### Finding a target effective electron mass among crystals of space group R3m

Which of 14 crystals of space group R3m has an effective electron mass of 0.86 mₑ, within 0.03 mₑ? The effective electron mass is calculated for one candidate at a time with r2SCAN in VASP. The table lists the band gap of each candidate, taken from earlier calculations.

| candidate | band gap (eV) |
|---|---|
| Cd2SnPb2Se5 | 0.4 |
| SnSiO3 | 1.1 |
| Tl3AsS3 | 1.3 |
| Cs3RbLi2In2F12 | 6.3 |
| Ga3InN4 | 0.9 |
| Mg2Zn2CdO5 | 1.0 |
| LuGe3H3O6 | 2.4 |
| AlGa4As5 | 1.1 |
| YNbNi2Sn2 | 0.5 |
| Al2In3P5 | 1.6 |
| NaAsNCl | 1.3 |
| GaInO3 | 1.0 |
| Al3InSb2P2 | 0.9 |
| ScH3C3O6 | 4.0 |

Among crystals of space group R3m, those with a larger band gap mostly have a larger effective electron mass. The search uses this as a guide.

The first run is for Mg2Zn2CdO5. Its effective electron mass is 0.27 mₑ. The result is below the target. The next candidate should have a larger band gap. ScH3C3O6, at 4.0 eV, gives 1.20 mₑ. The last two points, joined by a straight line, reach the target near a band gap of 2.9 eV. LuGe3H3O6 is the nearest candidate left (2.4 eV). It gives 0.87 mₑ. That is close enough to 0.86 mₑ. This crystal is the one looked for.